Which of 12 crystals that contain silicon has a minimum direct gap of 6.00 eV, within 0.10 eV? I calculate the minimum direct gap with AM05 in VASP 6.6.1, one candidate at a time. I took the structures from an earlier relaxation with PBEsol. For every candidate, the mean atomic mass is known in advance and given below.

| candidate | structure | mean atomic mass (u) |
|---|---|---|
| SiO2 | P3_121 | 20.0 |
| GeSiC2 | R3m | 31.2 |
| HfSi2GeO8 | Imm2 | 36.3 |
| ZrSi4C5 | I-4 | 26.4 |
| Si5GeN8 | R-3m | 23.2 |
| LaTaSiGeO8 | I-4m2 | 45.7 |
| MgZnSi2N4 | Pc | 25.2 |
| RuSi | P2_13 | 64.6 |
| Si4GeC5 | I-4 | 24.5 |
| HfSiC2 | P3m1 | 57.6 |
| Si15Ge | Amm2 | 30.9 |
| SiGe3 | R3m | 61.5 |

For crystals that contain silicon, earlier results link a higher mean atomic mass to a lower value of minimum direct gap in most cases. I pick candidates with this in mind. I start with ZrSi4C5, which gives 1.94 eV. The result is below the target. Next is SiO2, with a lower mean atomic mass of 20.0 u, which gives 6.06 eV. The result lies within the tolerance, so this crystal is the one sought.